Reaching a target mean nearest-neighbour distance in Zr3MoN4 (Cmmm) by adjusting the pressure

Which pressure gives Zr3MoN4 (Cmmm) a mean nearest-neighbour distance of 2.2518 Å, within 0.0020 Å? Calculations with MACE-MPA-0, carried out in MACE 0.3.16, settle this. The accessible settings are limited to 0, 3, 6 and 12 GPa.

At 0 GPa, the first calculation gives 2.2704 Å.

So far the value is too high. The relevant fact is that pressure usually brings the atoms closer together. Accordingly, 6 GPa is tried next. Its result is 2.2511 Å.

This lies within the tolerance of the target, and the search ends.

Interpolation between the calculated points gives about 5.78 GPa for a value of exactly 2.2518 Å.